## Search among crystals of space group R3 for a given minimum optical phonon frequency

Target for this search: a minimum optical phonon frequency of 116.1 cm⁻¹, within 5.0 cm⁻¹, among 15 crystals of space group R3. The candidates are calculated one by one with PET-OMat-S in UPET 0.3.1.

For each candidate, the bulk modulus is available from earlier work and is summarised here.

```
candidate   bulk modulus (GPa)
Li2NbVO6                 98.38
Fe3PdIr3                191.20
HfTi2MnO6               172.21
Fe4Si3Pb                129.22
V3Al3P8                  55.57
LaFeRu2O6               169.28
Fe3SeO6                  71.85
TiNiBi2Te6               43.29
AlFeBi2O6               115.73
CrFe3O6                 189.80
AlFe2BiO6               153.81
ScAlBi2O6               111.80
Ru4SiSn3                150.07
Fe3RuSi4                209.08
Co3PdPt3                171.22
```

For crystals of space group R3, previous results indicate that the minimum optical phonon frequency is mostly higher when the bulk modulus is higher. This is used to order the candidates.

First, AlFeBi2O6 was calculated, giving 82.8 cm⁻¹. The result falls short of the target. The next candidate is therefore AlFe2BiO6, whose bulk modulus is higher at 153.81 GPa. Its result was 113.8 cm⁻¹. The result matches the target of 116.1 cm⁻¹, so this is the crystal that was looked for. The search took two runs.